The biaxial strain in the (001) plane is adjusted until the minimum direct gap of Al2CdTe4 (I-4) lies within 0.01 eV of 1.83 eV. Each run uses LDA as implemented in CP2K. The calculations are available only at the following settings: -3, -1.5, 0, +1.5 and +3 %.

The first run, at -1.5 %, gives 1.90 eV.

This value is too high. A single run does not show which way to go, so a second run is made at +1.5 %. It gives 1.74 eV.

Drawing a straight line through the last two points places the target near -0.2 %. At 0 %, the nearest setting, the result is 1.84 eV.

This result lies within the tolerance, so the search ends here.